TiSnPb2O6 (Pmm2): choosing the pressure to reach a target change in volume per atom

We want to find the pressure at which TiSnPb2O6 (Pmm2) has a change in volume per atom of -5.5 %, give or take 0.2 %. The runs use PBEsol in VASP. Keep in mind that calculations can be run only at 2, 4, 6 and 8 GPa, so the answer has to be one of these settings.

Our starting point is 6 GPa, which gives -4.3 %. Since the result is too high and the direction is not yet known, a second run follows at 2 GPa, giving -1.6 %.

The last two points, joined by a straight line, suggest about 7.8 GPa. We take the nearest available setting, 8 GPa, which gives -5.4 %. This meets the target of -5.5 % within the tolerance, so no further runs are needed.